# Finding the biaxial strain in the (001) plane that gives Zn5TeSe3S (Imm2) a target in-plane stress

The question is at which biaxial strain in the (001) plane the in-plane stress of Zn5TeSe3S (Imm2) reaches 0.591 GPa, within 0.100 GPa. This is answered by calculations with PET-OMAD-S in UPET 0.3.1. Runs can only be performed at the following settings: -1.6, -0.8, +0.8 and +1.6 %.

A first calculation was made at −0.8 %, giving −0.633 GPa. The value so far is too low. Since more stretching needs more tensile stress, the next run uses +0.8 %, which gives 0.586 GPa. The target of 0.591 GPa is thus met within tolerance, and the search stops here.